This section finds the biaxial strain in the (0001) plane at which the strain normal to the plane of SiPb5C2 (P3m1) comes to 0.9 %, within 0.1 %, using calculations with r2SCAN in the unnamed code. Calculations are available only at -1.5, -0.75, +0.75 and +1.5 %.

The calculation at +0.75 %, the first in the series, gives -0.9 %.

The value found up to this point is too low. A crystal that is stretched in a plane usually gets thinner across it, so the search moves to -0.75 %, where the result is 0.9 %.

The result is within the tolerance, and with that the search is complete after two runs.